Candidates among crystals of four elements for a specified bulk modulus

Which of 13 crystals of four elements has a bulk modulus of 77 GPa, within 7 GPa? I calculate the bulk modulus one candidate at a time with PET-MAD-S 1.6 in UPET.

I start from the mean nearest-neighbour distances of the candidates, which earlier calculations provide:

```
candidate,mean nearest-neighbour distance (Å)
Ag3Bi2AsSe6 (P-3m1),2.8533
ZrHfTi2N2 (P2_1),2.1408
MgZnSeS (P3m1),2.4335
Cs2Cd2Br3Cl3 (R-3m),2.9090
Zn4CdTeSe4 (R3m),2.4960
Nb2V2CN3 (P3m1),2.1248
AlGa4InP6 (P3m1),2.3787
Zr2HfCN2 (I4/mmm),2.2859
Ti2PtMoSi4 (Pm),2.4661
TaNb2V3N6 (P31m),1.9163
VInSi2O8 (I-4m2),1.6949
Al6Sb3As2P (P31m),2.4904
Y2GaBAs4 (Pm),2.3774
```

Within crystals of four elements, earlier results link a larger mean nearest-neighbour distance to a lower bulk modulus in most cases. I let this steer the search.

The search begins with Cs2Cd2Br3Cl3, with a bulk modulus of 30 GPa.

Below the target, so the next candidate should have a smaller mean nearest-neighbour distance. Ag3Bi2AsSe6, at 2.8533 Å, gives 60 GPa.

Since the value falls short, I move to a smaller mean nearest-neighbour distance and choose Zn4CdTeSe4 (2.4960 Å). The result is 54 GPa.

The result of Zn4CdTeSe4 moved away from the target, against the rule of thumb, so the mean nearest-neighbour distance is not all that counts. Since the value falls short, I move to a smaller mean nearest-neighbour distance and choose MgZnSeS (2.4335 Å). The result is 59 GPa.

Too low. I pick Y2GaBAs4, with a smaller mean nearest-neighbour distance of 2.3774 Å, and get 73 GPa.

This crystal fits the requirement. Search complete.